## Looking for the right band gap among crystals that contain zinc

In this exercise, we search 12 crystals that contain zinc for one with a band gap of 0.8 eV, to within 0.1 eV. Each candidate is calculated separately with LDA in ABINIT. For the geometry, we used structures that had already been relaxed with PBEsol.

The table below lists the mean atomic mass of each candidate, which is already known.

```
candidate	mean atomic mass (u)
Zn2SeS (R3m)	60
MgZnO2 (P-4m2)	30
Zr2ZnPd (Heusler)	89
ZnO (wurtzite)	41
ZnPt3 (Cu3Au type)	163
ScZnInO4 (R3m)	41
LiZnP (half-Heusler)	34
Sc2ZnSnO6 (P-6m2)	37
K4ZnAsP (R3m)	47
ZnCdF4 (Cmmm)	42
ZnPt6Sn (Fm-3m)	169
Mg2ZnO3 (P-3m1)	27
```

Earlier results for crystals that contain zinc show that those with a higher mean atomic mass mostly have a smaller band gap. We use this to guide the choice. First we calculate Zr2ZnPd and obtain 0.0 eV. Since we are below the target, we move to a lower mean atomic mass and try K4ZnAsP, with a mean atomic mass of 47 u. This gives 0.7 eV. That meets the target of 0.8 eV within the tolerance, so this is the crystal we wanted.